Among 12 point defects in crystals that contain silver, which one has a defect formation energy of 1.4 eV, within 0.1 eV? We calculate the defect formation energy one candidate at a time with PBEsol in VASP 6.6.1.

Earlier calculations provide the maximum shift of a host atom for all of the candidates, collected in this table:

```
candidate   crystal structure                                                 defect  max. shift of a host atom (Å)
Lu2AgIrBi2                R3m                    Lu-on-Ag antisite, cell of 24 atoms                          0.314
Eu2CuAgP2               P-6m2                           Cu vacancy, cell of 23 atoms                          0.077
ZnAg3                P6_3/mmc                    Zn-on-Ag antisite, cell of 24 atoms                          0.072
Al2CuAgSe4                I-4                           Cu vacancy, cell of 31 atoms                          0.137
AgReO4                 I4_1/a                      Cu interstitial, cell of 25 atoms                          0.500
CaHfAg2Sn4             P4/mmm   Ag vacancy (next to 4 Ca and 8 Sn), cell of 31 atoms                          0.086
LiInAg2               Heusler                           Li vacancy, cell of 31 atoms                          0.041
Ni7Ag                   Fm-3m  Ni vacancy (next to 2 Ag and 10 Ni), cell of 31 atoms                          0.153
GaCd2AgSe4             Pmn2_1             Se vacancy (site 2 of 3), cell of 31 atoms                          1.247
BaAg4Sb2                 R-3m             Ag vacancy (7-fold site), cell of 27 atoms                          0.257
AlCu2Ag2                 I4mm   Ag vacancy (next to 8 Ag and 5 Cu), cell of 24 atoms                          0.227
LiTa2AgO6                  R3                           Ag vacancy, cell of 39 atoms                          0.142
```

Among earlier results for point defects in crystals that contain silver, those with a larger maximum shift of a host atom mostly have a higher defect formation energy, so that is what guides the choice here.

Our first pick is the Ag vacancy in LiTa2AgO6. It comes out at 0.4 eV. The value is too low. The next choice is therefore the Cu interstitial in AgReO4, which has a larger maximum shift of a host atom of 0.500 Å, and its result is 1.8 eV. A straight line through the last two results puts the target at a maximum shift of a host atom of about 0.398 Å. Among the candidates left, the Lu-on-Ag antisite in Lu2AgIrBi2 comes nearest with 0.314 Å, and it gives 2.6 eV. The result for the Lu-on-Ag antisite in Lu2AgIrBi2 moved away from the target, against the rule of thumb, so the maximum shift of a host atom isn't the whole story. Still, the search goes on. We're above the target, so we pick the Ni vacancy in Ni7Ag, whose maximum shift of a host atom of 0.153 Å is smaller. That gives 1.4 eV. That settles it: this crystal is the one we were looking for.